Target: volume per atom of Si2GeO6 (C222) at 14.9 Å³ ± 0.1 Å³. Variable: pressure. Method PBE, program VASP 6.6.1. Runs are available only at 0, 3, 6 and 12 GPa.

At 12 GPa: 13.5 Å³. The result is too low, and pressure lowers the volume per atom. That points to 6 GPa, which was run next and gives 14.2 Å³. Estimate by straight line: 0.0 GPa. Next run at 0 GPa: 14.9 Å³. That meets the tolerance. No further runs needed.